**On the biaxial strain in the (001) plane required for a chosen minimum direct gap in LiCl (rock salt)**

For LiCl (rock salt), the minimum direct gap is to be brought to 6.211 eV, within 0.010 eV, by varying the biaxial strain in the (001) plane. Calculations with PBEsol in Elk supply the values. The geometries come from an earlier relaxation with r2SCAN. Runs can be performed at -2, -1, 0, +1 and +2 % and at no other settings.

At 0 %, the starting point, the result is 6.291 eV.

A second point is needed, as the first is too high and says nothing about the trend. At -1 % the value is 6.315 eV.

The result went the wrong way, so the next setting, +1 %, lies on the other side. It gives 6.206 eV.

With the target at 6.211 eV, the result falls within the tolerance. The search therefore stops.

An interpolation between the runs places the exact value of 6.211 eV near +0.94 %.